We search 9 crystals that contain phosphorus for one with a volume per atom of 9.09 Å³, within 0.60 Å³, computing candidates one by one with PBE in VASP 6.6.1.

Each candidate's mean atomic mass is known beforehand and given below.

```
candidate,mean atomic mass (u)
Sn3P2 (R-3m),84
Ga2InP3 (P-3m1),58
B2P (Cmmm),18
B5P (C2/m),14
Li3P2 (P-3m1),17
B3P (C2),16
Sc3AlP (Cmmm),39
B4Sb3P (P-4m2),55
CuP (rock salt),47
```

For crystals that contain phosphorus, earlier results mostly pair a higher mean atomic mass with a larger volume per atom. Candidates are picked with this in mind.

1. A first run on Ga2InP3 yields 18.49 Å³.
2. With the result too high, we turn to Li3P2, which has a lower mean atomic mass (17 u). Result: 15.71 Å³.
3. Above target, so we choose a lower mean atomic mass. B5P (14 u) gives 8.69 Å³.

This crystal is the one sought, so the search ends after three runs.